We search 14 crystals that contain gallium for one with a band gap of 1.121 eV to within 0.090 eV, running PBE calculations in the unnamed plane-wave code one candidate at a time.

Earlier calculations give the mean nearest-neighbour distance of each candidate, listed below.

```
candidate,mean nearest-neighbour distance (Å)
Al3Ga2Sb2P3 (R3m),2.4448
Ga6Sb2As3P (P3m1),2.6643
AlGaSbP (P3m1),2.4687
ScGaGeSe4 (I-4m2),2.6900
LiGaO2 (P6_3/mmc),1.8339
ZnGaTlO4 (R3m),2.0235
GaCu3N (Pm-3m),2.1577
Ga3InSb4 (R3m),2.7094
Al3Ga5N8 (P3m1),1.9313
Ga2Te5 (I4/m),2.7340
MgGa2O4 (R3m),1.9561
YAlGa4N6 (Cm),1.9573
Al3GaSe6 (R3),2.5482
GaIn4P5 (R3m),2.5181
```

Earlier results for crystals that contain gallium show that those with a larger mean nearest-neighbour distance mostly have a smaller band gap. We use this to guide the choice.

First up is GaCu3N. Its band gap is 0.000 eV.

The value falls short, so we look for a smaller mean nearest-neighbour distance. LiGaO2 has 1.8339 Å and gives 2.683 eV.

The last two results, joined by a straight line, call for a mean nearest-neighbour distance of about 2.0224 Å. We take ZnGaTlO4, the nearest remaining match at 2.0235 Å, and get 0.355 eV.

Linear estimate from the last two results: a mean nearest-neighbour distance of about 1.9611 Å. The nearest remaining candidate is YAlGa4N6, with 1.9573 Å, and it gives 1.998 eV.

This search ends without a hit. The guiding rule, together with the four runs made, suggests a mean nearest-neighbour distance somewhere from 1.9573 Å to 2.0235 Å, yet every candidate left to try sits outside that range. The nearest value came from ZnGaTlO4, at 0.355 eV.